This search concerns SrCd2As2 (P-3m1) and its mean nearest-neighbour distance. The target is 2.8049 Å, with a tolerance of 0.0007 Å. The setting to vary is the strain along [1-100] under uniaxial stress, and the runs use PBEsol in VASP. Runs can be carried out at 0, +1, +2 and +3 % and at no other settings.

We begin with a run at 0 %. This gives 2.7969 Å. The current value is too low. From physics, stretching a crystal usually moves its atoms apart. The search therefore moves to +1 %. This run gives 2.8000 Å. The last two runs define a straight line. That line meets the target at about +2.6 %. The next run is at the nearest available setting, +3 %, and gives 2.8068 Å. A straight line through the last two runs reaches the target at about +2.4 %. The nearest available setting is +2 %. It gives 2.8034 Å. The settings +2 % and +3 % are neighbours. The target of 2.8049 Å lies between their results. Neither result is within the tolerance. The closer one comes from +2 %, with 2.8034 Å. A straight line between the two results reaches the target at about +2.4 %.